Tuning the density of In4Sb3I3 (P2/m) by biaxial strain in the (001) plane

The question for this entry: at which biaxial strain in the (001) plane does the density of In4Sb3I3 (P2/m) reach 5.96 g/cm³, within 0.01 g/cm³? We answer it with PET-MAD-S 1.6 calculations in UPET. Only -2.25, -1.5, -0.75 and 0 % are available as settings for a run.

A first calculation at 0 % yields 5.75 g/cm³.

The current result is too low. It helps to recall that stretching a crystal usually lowers its density. Following that, we moved to -0.75 %, with a result of 5.82 g/cm³.

The linear estimate from the two latest results is about -2.25 %. At -2.25 %, the nearest available setting, the result is 5.96 g/cm³.

This is close enough to the target of 5.96 g/cm³, and the search stops after three runs.